Target: a mean nearest-neighbour distance of 1.6940 Å (within 0.0020 Å) for MgO2 (Pa-3). The biaxial strain in the (001) plane is varied and each setting is calculated with SevenNet-0 in SevenNet 0.13.0. Calculations are available only at -4.5, -3, -1.5 and 0 %.

Starting at 0 %, the run gives 1.7041 Å.

So far the value is too high. It is known that stretching a crystal usually moves its atoms apart. Accordingly -1.5 % is tried next and yields 1.6934 Å.

The result meets the target of 1.6940 Å within the tolerance. The search is complete.